## Transverse speed of sound across crystals of space group Cm: locating a target value

Among 8 crystals of space group Cm, we seek one whose transverse speed of sound is 4.00 km/s within 0.05 km/s, calculating candidates one by one with PET-OMat-S in UPET 0.3.1. Earlier calculations provide the mean nearest-neighbour distance of all candidates, as summarized below.

| candidate | mean nearest-neighbour distance (Å) |
|---|---|
| MnCdO2 | 2.12 |
| Si5Ge3SnC3 | 2.06 |
| Co2NiRuSi8 | 2.34 |
| Zn3Al3As2PS3 | 2.36 |
| MnCdSe2 | 2.58 |
| Al3Ga2As2N3 | 2.13 |
| Nb3WC2 | 2.17 |
| MnCdS2 | 2.46 |

Earlier results for crystals of space group Cm show that those with a larger mean nearest-neighbour distance mostly have a lower transverse speed of sound, and this guides the choice of candidates.

1. The search opens with Nb3WC2, at 3.22 km/s.
2. A value that is too low calls for a smaller mean nearest-neighbour distance, so Si5Ge3SnC3, whose mean nearest-neighbour distance is 2.06 Å, is calculated next, giving 3.99 km/s.

This is the crystal that matches 4.00 km/s, found after two runs.